# How the pressure controls the change in volume per atom of GeBiSbSe4 (I-4m2)

Here the task is to find which pressure gives GeBiSbSe4 (I-4m2) a change in volume per atom of -9.64 %, within 0.30 %, and PET-OMat-S calculations in UPET do the work. What we have to work with is a fixed set of settings, namely 1.5, 3, 4.5 and 6 GPa.

Beginning at 1.5 GPa, the result is -2.97 %. The first run lay at the limit of the available settings, and its value is too high. Of the settings left, 4.5 GPa is taken next. The result is -7.62 %. From the last two runs, a straight line suggests about 5.8 GPa. So 6 GPa is next, being the nearest we have, and it comes out at -9.57 %. That is close enough, and with three runs made the search is finished.